# Finding the strain along [001] under uniaxial stress that gives MgSe2O5 (C2/c) the wanted uniaxial stress

The task is to find the strain along [001] under uniaxial stress that brings the uniaxial stress of MgSe2O5 (C2/c) to -1.1 GPa, within 0.1 GPa, using PET-OMat-S+D3(BJ) in UPET. Before guessing, remember that the setting can only be -2.4, -1.2, +1.2 and +2.4 %, because those are the runs we are able to do.

Our first run is at +1.2 %, and it returns 0.5 GPa. We are too high at this point. The physics helps here: more stretching needs more tensile stress. So we move to -1.2 %, and that gives -0.6 GPa. Drawing a straight line through these two points, the target falls at roughly -2.3 %. We go to -2.4 %, the closest setting we can use, and get -1.1 GPa. So we are within the tolerance of the target and can stop here.